To find the thickness of a film with (100) faces that brings the minimum direct gap of AlGaO3 (C2/m) to 2.68 eV (within 0.02 eV), a series of PBE calculations was run in Quantum ESPRESSO. Runs are available only at 5.2, 10.4, 15.7 and 20.9 Å.

The first run, at 5.2 Å, gives 2.39 eV. Run one was made at the end of the range and returned too low a value. That leaves settings on one side only. 10.4 Å comes next and gives 2.62 eV.

The trend is right but the step was too small, so 15.7 Å was tried next, giving 2.69 eV. Since this is within tolerance, the search ends after three runs.